# Finding a crystal with a chosen volume per atom among crystals of space group Cmmm

The aim is to find which of 14 crystals of space group Cmmm has a volume per atom of 11.9 Å³, within 0.3 Å³. The volume per atom is calculated for one candidate at a time with SevenNet-l3i5+D3(BJ) in SevenNet.

The following table gives the known mean atomic mass of each candidate.

| candidate | mean atomic mass (u) |
|---|---|
| Ti2SnPb3O9 | 65.34 |
| ZrTiO4 | 33.85 |
| BaSrO4 | 48.16 |
| GePbO4 | 57.30 |
| ZrGeO4 | 37.98 |
| Ta2O5 | 63.13 |
| HfI2F2 | 94.06 |
| Mg3ZnO4 | 25.29 |
| TiSiO4 | 23.32 |
| Si3SnO8 | 27.58 |
| ZrSiO4 | 30.55 |
| Ti3SiO8 | 24.97 |
| TiGeO4 | 30.75 |
| ZrTi2Pb3O9 | 63.50 |

Earlier results for crystals of space group Cmmm show that those with a higher mean atomic mass mostly have a larger volume per atom. This was used to guide the choice of the next candidate.

For the first candidate, BaSrO4, the result is 15.5 Å³. Too high, so a crystal with a lower mean atomic mass is tried: ZrTiO4, at 33.85 u, which gives 11.8 Å³. The result matches the target of 11.9 Å³ within the tolerance, so this crystal is the one sought.